This entry follows a search through 11 crystals that contain gallium for a band gap of 0.97 eV, within 0.10 eV. Each candidate is calculated in turn with r2SCAN, using VASP. All geometries were relaxed with PBEsol first, and the values here were calculated on those.

For each candidate, the mean atomic mass is already available:

<table>
<tr><th>candidate</th><th>structure</th><th>mean atomic mass (u)</th></tr>
<tr><td>Al3Ga2BN6</td><td>Cm</td><td>26.3</td></tr>
<tr><td>Al2GaBP4</td><td>Cm</td><td>32.3</td></tr>
<tr><td>BaSrGa2As2</td><td>Pm</td><td>85.7</td></tr>
<tr><td>MnGaFe2</td><td>Heusler</td><td>59.1</td></tr>
<tr><td>GaRh</td><td>P2_13</td><td>86.3</td></tr>
<tr><td>AlGaIn2Se6</td><td>Cm</td><td>80.0</td></tr>
<tr><td>AlGa2InO6</td><td>P-3m1</td><td>37.7</td></tr>
<tr><td>AlGa3As2N2</td><td>P-4m2</td><td>51.8</td></tr>
<tr><td>AlGa2In2As3P2</td><td>Cm</td><td>68.3</td></tr>
<tr><td>Al4GaInP6</td><td>C222</td><td>39.9</td></tr>
<tr><td>GaAu2Sn2Bi</td><td>P-4m2</td><td>151.7</td></tr>
</table>

Since earlier results for crystals that contain gallium show a higher mean atomic mass mostly going with a smaller band gap, the search follows that pattern when choosing candidates.

The first candidate is AlGa3As2N2, with a band gap of 0.32 eV.

The result is below the target, so the next candidate should have a lower mean atomic mass. Al2GaBP4, with 32.3 u, comes out at 0.94 eV.

That matches the target of 0.97 eV, so the search ends here.